Search over pressure for a chosen mean nearest-neighbour distance of Ti (hcp)

This search looks for the pressure that brings the mean nearest-neighbour distance of Ti (hcp) to 2.759 Å, to within 0.005 Å, using PBEsol calculations in Quantum ESPRESSO. The workflow accepts 0, 4, 8, 12 and 16 GPa as settings and no others.

At 0 GPa, the first run yields 2.839 Å. 4 GPa is chosen next because the value is too high and pressure usually brings the atoms closer together. The calculation returns 2.810 Å. From the last two runs, a linear estimate places the target at about 11.0 GPa. At 12 GPa, the nearest setting available, the result is 2.761 Å. That lies within the tolerance, which ends the search.